**Target effective hole mass for YAlO3 (Imma): search over biaxial strain in the (001) plane**

The biaxial strain in the (001) plane is sought at which YAlO3 (Imma) has an effective hole mass of 0.952 mₑ, to within 0.003 mₑ. The effective hole mass is calculated with LDA using CP2K 2026.2. The crystal structures had been relaxed beforehand with PBEsol. Calculations are available only at the following settings: -2, -1, 0 and +1 %.

Starting at -1 %, the calculation returns 0.961 mₑ. The value is too high. One run does not indicate the direction, so a second run follows at -2 %, giving 0.945 mₑ. The search ends without a match. The settings -2 % and -1 % are adjacent, and their results bracket the target of 0.952 mₑ, yet both fall outside the tolerance. The closest result, 0.945 mₑ, belongs to -2 %. A straight line between the two results meets the target at approximately -1.6 %.